Which of the crystals of four elements reaches a target elastic constant C44

This brief searches 10 crystals of four elements for one whose elastic constant C44 is 34.0 GPa, to within 2.0 GPa. Each candidate is calculated in turn with r2SCAN, using VASP. For each candidate, the mean nearest-neighbour distance is already available from earlier calculations.

```
candidate,mean nearest-neighbour distance (Å)
In4GeBi2Te (I-42m),2.7481
KPb2PCl2 (P-6m2),3.0195
AlSiCN (P3m1),1.8462
AlTlAsP (P3m1),2.4937
GaBiTeO6 (P312),1.9861
Y2AlInN4 (P-4m2),2.1222
MgHg3Se2S2 (R3m),2.5798
GaCdAsSe (R3m),2.5023
CuGePF (P4/mmm),2.2203
MgBeHg2Te4 (P3m1),2.6868
```

Earlier results for crystals of four elements show that those with a larger mean nearest-neighbour distance mostly have a lower elastic constant C44. This guides the choice of candidates.

For In4GeBi2Te, the first candidate, the calculated elastic constant C44 is 23.8 GPa.

This is too low, so a crystal with a smaller mean nearest-neighbour distance is tried next: MgBeHg2Te4, whose mean nearest-neighbour distance is 2.6868 Å. It gives 12.9 GPa.

Against expectation, MgBeHg2Te4 gives a value further from the target, so the mean nearest-neighbour distance is only part of the picture. The search continues. Since the value is too low, we turn to AlTlAsP, with a smaller mean nearest-neighbour distance of 2.4937 Å. The result is 26.8 GPa.

The value falls short of the target, so the next choice is CuGePF, whose mean nearest-neighbour distance is smaller at 2.2203 Å. Its result is 33.5 GPa.

This crystal is the one that was looked for, and the search ends here.